### Target density of SiGeO4 (P2_1/c): scan in biaxial strain in the (010) plane

For SiGeO4 (P2_1/c), the biaxial strain in the (010) plane is varied until the density is within 0.010 g/cm³ of 5.201 g/cm³. All runs use PBE in Quantum ESPRESSO 7.5. Runs exist for -2.4, -1.2, 0, +1.2 and +2.4 % only. Other settings are not covered.

Starting value: 5.075 g/cm³ at +1.2 %.

Value so far: too low. Physically, stretching a crystal usually lowers its density. The search therefore moves to -1.2 %, with the result 5.200 g/cm³. This value meets the target within the tolerance, and the search is finished after two runs.